The task: among 13 crystals of three elements, find one with a volume per atom of 10.247 Å³, give or take 0.700 Å³. Each candidate is calculated separately with MACE-MPA-0, using MACE.

For every candidate the mean atomic mass is already known. Here it is:

```
candidate	structure	mean atomic mass (u)
Mg2ZnO3	Pmmm	27.0
NbIrSi	Pnma	104.4
Li2AgAs	Cmcm	49.2
Al5Sb3As2	I-4m2	65.0
YAlNi	P-62m	58.2
AuBS2	I-42d	68.0
In2AuSb3	P-3m1	132.0
PbSnS2	R-3m	97.5
BaNiO2	Cmcm	57.0
YGa3N4	P-6m2	44.3
SiGe3O8	Pmmm	31.2
NbAlO4	P2_1	30.6
NbMnO4	Cmmm	35.3
```

Earlier results for crystals of three elements show that those with a higher mean atomic mass mostly have a larger volume per atom. We use this to guide the choice. The first candidate is Al5Sb3As2. Its volume per atom comes out as 27.056 Å³. Since the result exceeds the target, the next candidate has a lower mean atomic mass. This is Mg2ZnO3 (27.0 u), which gives 9.834 Å³. This crystal fits the target, and the search is done.